The following question is considered: at which pressure is a band gap of 4.193 eV obtained for AlN (wurtzite), within 0.010 eV? It is answered by calculations with PBE in GPAW. The settings open to calculation are restricted to 0, 1.5, 3, 4.5 and 6 GPa.

The first run, at 6 GPa, gives 4.247 eV. A value that is too high was obtained in the first run, which used the end point of the range of settings. The remaining settings all lie on one side of it, and 3 GPa is taken next. It gives 4.128 eV.

If the last two runs are joined by a straight line, the target is reached at about 4.6 GPa. The nearest setting that can be used is 4.5 GPa, where the value is 4.188 eV. With this result the target of 4.193 eV is reached within the tolerance, and the search is ended.

The runs described above are listed in the table below in the order in which they were carried out.

<table>
<tr><th>pressure (GPa)</th><th>band gap (eV)</th></tr>
<tr><td>6</td><td>4.247</td></tr>
<tr><td>3</td><td>4.128</td></tr>
<tr><td>4.5</td><td>4.188</td></tr>
</table>